**Finding the biaxial strain in the (001) plane at which TiO2 (I4_1/amd) reaches a target in-plane stress**

This section determines which biaxial strain in the (001) plane brings the in-plane stress of TiO2 (I4_1/amd) to 2.9 GPa within 0.5 GPa, using PET-OMat-S in UPET. Calculations are available only at -2, -1, +1 and +2 %.

The first run, at +2 %, gives 5.4 GPa.

So far the value is too high. It is known that more stretching needs more tensile stress. The next run accordingly used −1 % and obtained −2.7 GPa.

A linear estimate from the last two runs places the target near +1.1 %. The closest setting that can be used is +1 %, and it yields 2.9 GPa.

This lies within the tolerance, and the search ends after three runs.